**Search over biaxial strain in the (010) plane for the maximum zone-centre phonon frequency without LO shift of NaO (Immm)**

The question is which biaxial strain in the (010) plane brings the maximum zone-centre phonon frequency without LO shift of NaO (Immm) to 828.5 cm⁻¹, within 0.5 cm⁻¹. It is answered with PBE in Quantum ESPRESSO. Values are available at -3.6, -2.4, -1.2 and 0 %. Other settings have no entries.

Run 1 is at 0 %. The result is 819.6 cm⁻¹. The first run used a setting at one end of the range. Its result was too low. Only settings on one side are left. The next run uses -2.4 % and gives 825.7 cm⁻¹. A linear estimate places the target at about -3.5 %. So the next run is at -3.6 %, which gives 828.7 cm⁻¹. That is within the tolerance. In total the search took three runs.